**The minimum direct gap of LiSbTe2 (P-3m1) as a function of strain along [0001] under uniaxial stress**

The aim here is to find the strain along [0001] under uniaxial stress at which the minimum direct gap of LiSbTe2 (P-3m1) reaches 0.65 eV, within 0.01 eV. The calculations use PBEsol in VASP. The settings available for the runs were -3, -2, -1 and 0 %, and no others.

The first run, at 0 %, gives 0.75 eV.

With the first run at an extreme setting and its value too high, every remaining setting lies on one side of it. Of these, we take -2 % next, and it gives 0.65 eV.

That is close enough to the target of 0.65 eV, and the search stops after two runs.